The biaxial strain in its plane at which the electron affinity of WMoSe2S2 (single layer) equals 4.082 eV within 0.010 eV is sought. Calculations are carried out with PBE in GPAW. Only the settings 0, +0.75, +1.5 and +2.25 % are available for runs.

Starting at 0 %, the first result is 3.995 eV. Because the first run was placed at the end of the available range and its value was too low, the search is restricted to the settings on one side. The next run uses +0.75 %, and 4.087 eV is obtained. This result is accepted as within the tolerance, and the search is concluded. An exact value of 4.082 eV is expected at roughly +0.709 %, as estimated by interpolation between runs.